Our task is to find, among 11 crystals of space group R3, a crystal whose band gap is 3.356 eV, within 0.100 eV. We use RPBE in SIESTA and calculate one candidate after another. Before we start, the table shows the known mean atomic mass of every candidate.

\begin{tabular}{lr}
\hline
candidate & mean atomic mass (u) \\
\hline
HfTiNi2O6 & 43.97 \\
LaSc3O6 & 36.98 \\
TaNbCu2O6 & 49.69 \\
Si7Sn & 39.41 \\
Al3InO6 & 29.18 \\
HfMnNi2O6 & 44.68 \\
YScO3 & 36.37 \\
Mg2TiSiO6 & 22.06 \\
HfNi2SnO6 & 51.06 \\
Na2TaNbO6 & 41.58 \\
Sc3AlO6 & 25.78 \\
\hline
\end{tabular}

We can use a trend seen in earlier results for crystals of space group R3. Those with a higher mean atomic mass mostly have a smaller band gap, which tells us where to look.

For HfNi2SnO6, the first one we try, the band gap is 1.239 eV.

We are below the target, which points to a lower mean atomic mass. The next candidate is Si7Sn, with a mean atomic mass of 39.41 u, and it gives 0.000 eV.

This time the rule of thumb did not work: the result for Si7Sn moved away from the target. Other things besides the mean atomic mass matter, and the search goes on. Since the result is too low, the next candidate should have a lower mean atomic mass. We take Mg2TiSiO6 (22.06 u) and get 3.304 eV.

We have found our crystal, so the search is finished.